Tuning the density of Nb2VNi (Ama2) by strain along [010] under uniaxial stress

At which strain along [010] under uniaxial stress does Nb2VNi (Ama2) reach a density of 8.105 g/cm³, within 0.005 g/cm³? We answer this with r2SCAN calculations in the unnamed code. We can run at -1.6, -0.8, 0, +0.8 and +1.6 % only.

First, at 0 %: 8.153 g/cm³. The value so far is too high. Since stretching a crystal usually lowers its density, the next run uses +1.6 %, which gives 8.106 g/cm³. The target of 8.105 g/cm³ is thus met within the tolerance after two runs.